You vary the share of Se replaced by S for Mg5TeSe4 (I4/m) until its effective hole mass comes to 0.791 mₑ within 0.010 mₑ. The calculations run in VASP 6.6.1 with PBEsol. You can run the calculation only at 25, 50, 75 and 100 %.

The first run, at 100 %, gives 0.845 mₑ. The first value is too high, and the setting behind it already lies at the edge of the range. The remaining candidates all lie on one side, and 50 % comes next. It yields 0.746 mₑ.

A straight line through the last two runs reaches the target at about 73 %. The nearest available setting is 75 %, which gives 0.817 mₑ. No setting reaches the target of 0.791 mₑ. The neighbouring settings 50 % and 75 % give results on either side of it, but neither lies within the tolerance. The closer one is 75 %, with 0.817 mₑ. A straight line between the two results crosses the target at about 66 %.

The following table gathers the runs described above, in the order in which they ran.

```
share replaced (%)  hole mass (mₑ)
100                          0.845
50                           0.746
75                           0.817
```